Which biaxial strain in the (001) plane gives BaPtSi3 (I4mm) a density of 7.60 g/cm³, to within 0.02 g/cm³? Runs with PET-OMAD-S in UPET 0.3.1 settle the question. Only the settings -4.5, -3, -1.5 and 0 % are available for runs.

At 0 %, the first calculation yields 7.19 g/cm³. So far the result is too low. We know that stretching a crystal usually lowers its density. This tells us which side to search, and the next run uses -3 %, which gives 7.46 g/cm³. The last two runs, joined by a straight line, suggest about -4.6 %. The closest available choice is -4.5 %, and it yields 7.60 g/cm³. This lies within the tolerance, so the search stops.